Among 10 crystals of two elements, we want one with a band gap of 5.26 eV, give or take 0.20 eV. The calculations use LDA in VASP 6.6.1 and treat one candidate per run. The relaxation of the structures was carried out with PBE, before the calculations reported here.

Each candidate's mean atomic mass is known in advance. The values are:

\begin{tabular}{lrr}
\hline
candidate & structure & mean atomic mass (u) \\
\hline
Nb3Co8 & C2/m & 68.20 \\
ZnPd & P4/mmm & 85.90 \\
SiO2 & P4\_12\_12 & 20.03 \\
MoO2 & P4\_2/mnm & 42.65 \\
Si9Pb & R3m & 46.00 \\
TiO2 & P4\_2/mnm & 26.62 \\
WS3 & P-42\_1m & 70.00 \\
ZrO2 & Pbcn & 41.07 \\
SnO2 & C2/m & 50.24 \\
TiMo & Cmmm & 71.91 \\
\hline
\end{tabular}

Earlier results for crystals of two elements show that those with a higher mean atomic mass mostly have a smaller band gap. This guides which candidate to try next.

1. We start with Si9Pb, which gives 0.00 eV.
2. The result is below the target. We move to a crystal with a lower mean atomic mass, SiO2 at 20.03 u, and obtain 5.29 eV.

This crystal therefore meets the target of 5.26 eV, and the search is complete after two runs.